**A target formation energy among crystals of space group R3**

The task is to find, among 10 crystals of space group R3, one whose formation energy is -1.05 eV/atom, within 0.03 eV/atom. Candidates are calculated one after another with PBE in VASP.

The candidates and their volume per atom, as found in earlier calculations, are these:

```
candidate  volume per atom (Å³)
Al3Pd4Si                  14.57
SrHfFe2O6                 12.09
In4Ni3Pt                  16.84
Fe2RuBiO6                 11.86
Li2HfWS6                  19.57
FeCuGe2O6                 10.36
LiSn2SbO6                 12.97
In3BiO6                   14.13
Na2VBiO6                  12.35
ScAl2GaS6                 18.83
```

For crystals of space group R3, earlier results show that the formation energy is mostly higher where the volume per atom is larger. We let this guide the search. The first candidate is Li2HfWS6, with a formation energy of -0.91 eV/atom. That result is too high, so a crystal with a smaller volume per atom comes next: ScAl2GaS6, whose volume per atom is 18.83 Å³. It gives -1.07 eV/atom. This crystal meets the target, and the search ends after two runs.